We now ask at which biaxial strain in the (0001) plane the mean nearest-neighbour distance of SiSn (P-6m2) reaches 2.4902 Å, to within 0.0008 Å, and we answer this with calculations using GFN1-xTB in tblite 0.8.0. Here the choice is limited: a run can be performed at 0, +0.75, +1.5 and +2.25 %, and at no other setting.

The search opens with a run at 0 %, which gives 2.4752 Å. So far the result is too low. Physics tells us that stretching a crystal usually moves its atoms apart, and following that hint we move to +1.5 %, where the value comes out at 2.4859 Å. If we draw a straight line through the last two results, it meets the target at roughly +2.10 %. We therefore run at +2.25 %, the closest setting available, and obtain 2.4904 Å. Since this is within the tolerance of the target, the search ends at this point.